The task is to find, among 10 crystals with the zinc-blende structure, a crystal with a volume per atom of 17.84 Å³ give or take 0.80 Å³. We work through the candidates one by one, using PBEsol in the unnamed plane-wave code.

The table below lists the mean atomic mass of each candidate, which is already known.

| candidate | mean atomic mass (u) |
|---|---|
| HgSe | 139.78 |
| WC | 97.93 |
| CdTe | 120.00 |
| SnSe | 98.84 |
| CdS | 72.23 |
| BAs | 42.87 |
| ZnS | 48.72 |
| HgS | 116.33 |
| VS | 41.50 |
| AgI | 117.39 |

Earlier results for crystals with the zinc-blende structure show that those with a higher mean atomic mass mostly have a larger volume per atom as well. We use this to guide the choice among the candidates. First up is SnSe. Its volume per atom is 36.76 Å³. The result is above the target. We therefore move to a lower mean atomic mass and try VS (41.50 u), which gives 18.32 Å³. So this crystal is the one we were searching for, and we can stop here.